vdW-DF-cx calculations in SIESTA 5.4.2 are used to find, among 13 crystals that contain cadmium, one with an effective hole mass of 0.48 mₑ. A result within 0.03 mₑ counts as a match. Candidates are calculated one by one.

Earlier calculations provide these values of the minimum direct gap:

```
candidate     structure  minimum direct gap (eV)
Mg2Cd3Te4Se         R3m                      0.7
Mg2ZnCdO4          P3m1                      0.8
Mg2Zn3CdO6           Cm                      1.2
Mg2Cd3Hg3Se8       P222                      0.5
MgCdGeSnO6           R3                      1.3
Cd4P6ICl             C2                      1.5
Cd4TeSe3             Cm                      0.5
Sc4ZnCdO8         F-43m                      3.1
Mg3Zn2CdS6           Pm                      2.2
MgZn2CdO4          Amm2                      0.8
Mg2ZnCdSe4           Cm                      1.5
Mg2ZnCdS4            Cm                      2.2
ZnCdAs4            F222                      0.8
```

For crystals that contain cadmium, the minimum direct gap and the effective hole mass mostly rise together. Earlier results show this. The choice of the next candidate follows it.

The search starts with Sc4ZnCdO8. The result is 0.95 mₑ. This is too high. A crystal with a smaller minimum direct gap is next: Mg3Zn2CdS6, with 2.2 eV. It gives 0.57 mₑ. The result is above the target. The next candidate should have a smaller minimum direct gap. Cd4P6ICl, at 1.5 eV, gives 0.46 mₑ. That is close enough to 0.48 mₑ. This crystal is the one looked for.